Which of 12 point defects in crystals that contain silicon has a maximum gap near the Fermi level of 4.7 eV, within 0.1 eV? We calculate the maximum gap near the Fermi level with PBEsol in the unnamed plane-wave code, one candidate after another.

The table below collects the change in volume per atom of every candidate from earlier calculations.

| candidate | crystal structure | defect | change in volume (%) |
|---|---|---|---|
| TiSi3O8 | P2/m | Nb-doped, cell of 48 atoms | 0.9 |
| Mg2SiO4 | P-3m1 | 25% Na | 4.3 |
| Si9Ge5 | R3m | P-doped, cell of 42 atoms | -0.6 |
| SiC | P3m1 | Cu-doped, cell of 70 atoms | 0.4 |
| SiO2 | C2 | 5% Sb | 1.8 |
| In2Si2O7 | C2/m | Zr-doped, cell of 44 atoms | 1.1 |
| TiSiO4 | C2 | 12.5% N | 1.9 |
| CdSiAs2 | I-42d | Se-doped, cell of 32 atoms | 0.8 |
| SiN2 | Pa-3 | Co-doped, cell of 48 atoms | 0.3 |
| Zn4SiSnO8 | I-4 | Ga-doped, cell of 28 atoms | 0.9 |
| MgCdSi2As4 | I-4 | Sn-doped, cell of 40 atoms | 1.3 |
| ZnSiO3 | Imm2 | 8.33% N | 0.8 |

Earlier results establish a rule that holds for point defects in crystals that contain silicon: the change in volume per atom and the maximum gap near the Fermi level mostly rise together. This rule steers the search. We begin with Cu-doped SiC, which gives 1.1 eV. Since the result is too low, the next candidate has a larger change in volume per atom. We choose Mg2SiO4 with 25% Na (4.3 %) and obtain 4.7 eV. The result matches the target within the tolerance, which identifies this crystal as the one sought.